Tuning the volume per atom of Ga6In2Te3Se5 (P3m1) by pressure

At which pressure does the volume per atom of Ga6In2Te3Se5 (P3m1) reach 26.855 Å³, within 0.080 Å³? Calculations with PBE+D3(BJ) in VASP 6.6.1 answer this. The available settings are limited to 0, 0.5, 1 and 2 GPa.

Starting at 0 GPa gives 27.727 Å³.

So far the result is too high, and because pressure lowers the volume per atom, the search moves to 1 GPa: 26.839 Å³.

That is close enough to the target, so the search stops here.